For SnS (Cmcm), the strain along [010] under uniaxial stress is to be found at which the band gap comes to 0.314 eV, with a tolerance of 0.009 eV. The runs are done with rev-vdW-DF2 in VASP 6.6.1. The runs are restricted to -1.6, -0.8, 0, +0.8 and +1.6 %.

The search is started at +1.6 %, where 0.231 eV results.

Too low a value was returned by the first run, made at an extreme setting. This left settings on a single side, of which 0 % was taken next. It gave 0.310 eV. The target of 0.314 eV is reached within the tolerance. No further settings were tried.